Among 9 crystals that contain cadmium, the one with an effective hole mass of 0.21 mₑ, within 0.02 mₑ, was sought. The effective hole mass was calculated for one candidate at a time with PBE in GPAW with local orbitals. Before the present calculations, all structures had been relaxed using PBEsol.

The band gap of each candidate, as known from earlier calculations, is listed in the following table.

| candidate | structure | band gap (eV) |
|---|---|---|
| CaCdC2O6 | R-3 | 3.613 |
| ZnBe2Cd3Te6 | P1 | 1.449 |
| Mg3Zn2CdTe6 | P3m1 | 1.207 |
| Zn3Be2CdTe6 | P1 | 1.763 |
| ZnBeCdTe3 | Cc | 1.643 |
| Mg3Zn2CdS6 | P3m1 | 1.993 |
| Mg3Zn2CdSe6 | P3m1 | 1.311 |
| Mg2ZnCdS4 | Pm | 2.109 |
| ZnCdTe2 | P3m1 | 0.837 |

Earlier results for crystals that contain cadmium show that those with a larger band gap mostly have a larger effective hole mass. This relation was used to guide the choice of candidates. A value of 0.44 mₑ was obtained for the first candidate, Mg3Zn2CdSe6. The target having been exceeded, ZnCdTe2 was chosen for its smaller band gap of 0.837 eV. Its calculation gave 0.21 mₑ. The search was accordingly concluded, this crystal being the one that was looked for.